I look for the strain along [0001] under uniaxial stress that gives TaGaP (P-62m) a volume per atom of 15.98 Å³, within 0.01 Å³. Method: PBE, run in CP2K 2026.2. I can only run the calculation at 0, +0.5, +1 and +1.5 %.

The first run, at 0 %, gives 15.94 Å³. I need to correct a value that is too low. Given that stretching a crystal usually gives it more volume, the setting to try is +0.5 %. It yields 15.97 Å³. That meets the target of 15.98 Å³, and I end the search.